For Li4Zn4As3P (P-43m), the share of Zn replaced by Ga is sought at which the lattice parameter a equals 5.92 Å within a tolerance of 0.01 Å. The calculations use PBE in VASP 6.6.1. At settings other than 0, 6.25, 12.5 and 25 %, no runs could be done.

The calculation at 25 % serves as a starting point and gives 6.00 Å. Since the search began at an end of the range and the result there is too high, only one side of the range is left to examine. The calculation at 12.5 % gives 5.95 Å. Drawing a straight line through the two most recent results gives an estimate of about 5.0 %. At the nearest available setting, 6.25 %, the value is 5.94 Å. The last step went in the right direction but not far enough. The next run is at 0 %, further along, and gives 5.92 Å. This result is close enough to the target of 5.92 Å, so the search stops here, after four runs in total.

For reference, the complete sequence of runs is given below.

| share replaced (%) | a (Å) |
|---|---|
| 25 | 6.00 |
| 12.5 | 5.95 |
| 6.25 | 5.94 |
| 0 | 5.92 |